This section locates the biaxial strain in the (010) plane at which the calculated minimum direct gap of Al2In2SeS3 (Pm) equals 1.802 eV, within 0.004 eV. All runs use LDA in GPAW with local orbitals. All structures had been relaxed with PBEsol prior to these calculations. The accessible settings are restricted to -1.5, -0.75, 0, +0.75 and +1.5 %.

We start at 0 % and obtain 1.708 eV. With the result below the target and only one point available, a run at +0.75 % tests the direction. It returns 1.790 eV.

Right direction, insufficient step: we continue to +1.5 % and obtain 1.801 eV. This lies within the tolerance, and the search ends after three runs.

Below, the runs appear in the order in which they were made.

| strain (%) | minimum direct gap (eV) |
|---|---|
| 0 | 1.708 |
| 0.75 | 1.790 |
| 1.5 | 1.801 |